# Screening films that contain lithium for a chosen electron affinity

Goal: among 16 films that contain lithium, a crystal with an electron affinity of 2.083 eV (within 0.090 eV). Each candidate was run singly with PBE in GPAW. Known from previous calculations, the band gap of the candidates was as follows.

| candidate | crystal structure | film | band gap (eV) |
|---|---|---|---|
| LiCuHBr(11-20) | R3m | 7.5 Å | 2.6 |
| NaLiC2(100) | Imm2 | 6.1 Å | 3.4 |
| LiBiI4(110) | Imma | 6.3 Å | 2.2 |
| Li2Te(111) | antifluorite | 11.3 Å | 2.9 |
| LiCl(10-10) | wurtzite | 13.6 Å | 5.8 |
| CsLiBr2(100) | P4/nmm | 7.8 Å | 4.1 |
| Li2S(110) | antifluorite | 6.1 Å | 3.2 |
| LiCuCl2(11-20) | P3m1 | 5.8 Å | 2.5 |
| LiBiO3(11-20) | R-3c | 5.5 Å | 0.3 |
| LiBeP(100) | P4/nmm | 7.2 Å | 1.6 |
| LiCuH2(110) | I-42d | 6.0 Å | 1.7 |
| Li4Cu2Te3(111) | – | 11 Å, Cu at the surface | 0.9 |
| NaLiCl2(110) | – | 8 Å, Li at the surface | 4.5 |
| Li3YBi2(10-10) | P-3m1 | 8.1 Å | 0.3 |
| LiInTe2(110) | I-42d | 4.6 Å | 1.7 |
| LiTaO3(11-20) | R3c | 10.4 Å | 3.3 |

Among films that contain lithium, a larger band gap had mostly gone with a smaller electron affinity in earlier results. The search was steered by this.

The first crystal calculated was LiCuHBr(11-20), with a result of 2.565 eV. Result too high. Moved to a larger band gap with Li2S(110) (3.2 eV): 2.143 eV. Its result lay within the tolerance, so this was the crystal looked for. The search ended after two runs.